Here we search for the share of Al replaced by Ga that gives AlN (rock salt) a volume per atom of 9.4 Å³, within 0.1 Å³. Each run is a calculation with r2SCAN in GPAW. We can only run the calculations at the following settings: 0, 25, 50, 75 and 100 %. Values in between are not available.

We start at 0 % and get 8.3 Å³. Here is what we know so far: the first run used the end of the range, and its value is too low. The remaining settings all lie on one side of it. Trying 50 % next, we get 8.9 Å³. A linear estimate based on the last two runs points to about 92 %. At 100 %, the nearest available setting, the result is 9.5 Å³. That is close enough to the target of 9.4 Å³, so the search stops here after three runs.